A target density among crystals of space group P4/mmm

We seek a crystal among 13 crystals of space group P4/mmm with a density of 4.88 g/cm³, within 0.20 g/cm³. The density is computed for one candidate at a time. The calculations use SevenNet-0 in SevenNet.

The following table shows the mean atomic mass for each candidate. These values are known in advance.

| candidate | mean atomic mass (u) |
|---|---|
| LuAl2BiO6 | 53.39 |
| BaTi2PbO6 | 53.63 |
| Ba3TaSn2O9 | 64.96 |
| MnInNi2 | 71.79 |
| DyY2ClO4 | 54.97 |
| GePb3S4 | 102.81 |
| Cd2Fe6CN | 58.59 |
| Fe5CoNiPt | 73.99 |
| CoRuBi2O6 | 67.40 |
| Zr2SeN | 68.86 |
| AuPt | 196.03 |
| Ca2MgPN | 29.89 |
| Li2TiWO6 | 34.16 |

The choice rests on earlier results for crystals of space group P4/mmm. There, a higher mean atomic mass mostly comes with a higher density.

1. Ba3TaSn2O9 is calculated first. Its density is 7.28 g/cm³.
2. This is too high. So a crystal with a lower mean atomic mass comes next. That is Li2TiWO6, with a mean atomic mass of 34.16 u. It gives 4.84 g/cm³.

This crystal is the one we were looking for. The search ends.